# Matching a wanted maximum zone-centre phonon frequency without LO shift within a set of crystals that contain arsenic

The question was which of 11 crystals that contain arsenic had a maximum zone-centre phonon frequency without LO shift of 255 cm⁻¹, within 20 cm⁻¹. The maximum zone-centre phonon frequency without LO shift was calculated with PBEsol in the unnamed code, one candidate at a time.

The table below lists the mean nearest-neighbour distance of the candidates, taken from earlier calculations.

| candidate | mean nearest-neighbour distance (Å) |
|---|---|
| In5AsP3N (Imm2) | 2.4561 |
| GaIn3AsN3 (P3m1) | 2.1855 |
| BSbAsP (R3m) | 2.1366 |
| In6AsN5 (P31m) | 2.1927 |
| BaCd2As2 (P-3m1) | 2.8334 |
| Al3GaAsP3 (Pmm2) | 2.3800 |
| Al3AsP2 (Imm2) | 2.3812 |
| Ga2InAs2P (P3m1) | 2.4380 |
| BaAsF (Cmcm) | 2.5759 |
| MgGeAsN (P3m1) | 2.0515 |
| LiAsO3 (R-3) | 1.8642 |

In choosing among the candidates, use was made of earlier results for crystals that contain arsenic: those with a larger mean nearest-neighbour distance had mostly shown a lower maximum zone-centre phonon frequency without LO shift.

For In5AsP3N, the first candidate, the maximum zone-centre phonon frequency without LO shift was 389 cm⁻¹. The result exceeded the target, and a candidate with a larger mean nearest-neighbour distance was chosen, BaAsF at 2.5759 Å. This gave 245 cm⁻¹. It was thus the crystal that had been looked for, with a result matching the target of 255 cm⁻¹.